Goal: among 10 crystals that contain oxygen, find one whose density is 5.395 g/cm³ within 0.100 g/cm³. Calculations use PBE in GPAW, one crystal at a time.

The mean atomic mass of each candidate is already known:

| candidate | mean atomic mass (u) |
|---|---|
| SrSnO3 (cubic perovskite) | 50.9 |
| BiVO4 (C2/c) | 54.0 |
| WMoO6 (P4mm) | 47.0 |
| MoGeH2O6 (R-3) | 26.7 |
| Mg2SiGeO6 (Cm) | 24.5 |
| MgZnO2 (P4/mmm) | 30.4 |
| HfTiV2O8 (Cmm2) | 38.0 |
| Re2MoO9 (Cmmm) | 51.0 |
| HfSnO4 (P-4m2) | 60.2 |
| RhIrO4 (Cmmm) | 59.9 |

In crystals that contain oxygen, a higher density mostly goes with a higher mean atomic mass, according to earlier results. This guides the search.

1. For Re2MoO9, the first candidate, the density is 5.693 g/cm³.
2. Too high. Next is WMoO6, whose mean atomic mass is lower, at 47.0 u. The result is 5.401 g/cm³.

The result meets the target of 5.395 g/cm³, so this is our crystal.